# Finding the biaxial strain in the (001) plane that gives FeNi6Pd (P4/mmm) a target density

Question: at which biaxial strain in the (001) plane does the density of FeNi6Pd (P4/mmm) reach 9.121 g/cm³, within 0.020 g/cm³? Calculations with PET-OMat-S in UPET 0.3.1 answer it. Runs are available only at 0, +1.5, +3 and +4.5 %.

The first run is at 0 %. It gives 9.289 g/cm³. Current value: too high. It is known that stretching a crystal usually lowers its density. That points to +1.5 %, which gives 9.178 g/cm³. Right direction, but not far enough. So the next run is at +3 %. Result: 9.084 g/cm³. Result: no setting found. The target, 9.121 g/cm³, sits between the values for the neighbouring settings +1.5 % and +3 %. +3 % is nearest with 9.084 g/cm³. A linear estimate places 9.121 g/cm³ at about +2.4 %.